## Biaxial strain in the (0001) plane needed for a chosen volume per atom in Mg2Cu3Au (R-3m)

This search finds the biaxial strain in the (0001) plane for which the volume per atom of Mg2Cu3Au (R-3m) equals 15.713 Å³ within 0.020 Å³. Calculations: PBE, VASP. The search is limited to -0.75, 0, +0.75 and +1.5 %. Runs at other settings are not possible.

At +0.75 %, the first run gives 15.866 Å³.

The current value is too high, and stretching a crystal usually gives it more volume. We therefore try 0 % and get 15.714 Å³. This is within the tolerance, so the search ends.